To find the biaxial strain in the (0001) plane that gives AlN (wurtzite) a band gap of 4.57 eV (within 0.02 eV), I ran a series of AM05 calculations in SIESTA. Of all the settings one might want, only -2.4, -1.6, -0.8 and 0 % can actually be computed.

The first calculation is at 0 % and yields 4.23 eV. The first run used a setting at one end of the range, and its value came out too low. That leaves only the settings on one side, so the next run uses −0.8 %. It gives 4.41 eV. Drawing a straight line through the last two points puts the target near −1.51 %. I used −1.6 %, the closest available setting, and got 4.58 eV. That is within tolerance of the target, so the search stops here.